Finding the pressure that gives Sr6ZnRu2O12 (C2/m) a wanted lattice parameter c

Using PET-OMat-S+D3(BJ) in UPET, the lattice parameter c of Sr6ZnRu2O12 (C2/m) is calculated at several values of the pressure until it comes to 6.7635 Å, within 0.0050 Å. The calculations are limited to 0, 3, 6 and 9 GPa, and no other settings are possible.

At 0 GPa the result is 6.8636 Å. Current value: too high. Because pressure usually shortens the lattice parameters, the search moves toward 6 GPa. Result: 6.7952 Å. From the last two results, a straight line meets the target at roughly 8.8 GPa. The run at 9 GPa, the closest available, gives 6.7628 Å. This is within the tolerance, so the search stops here.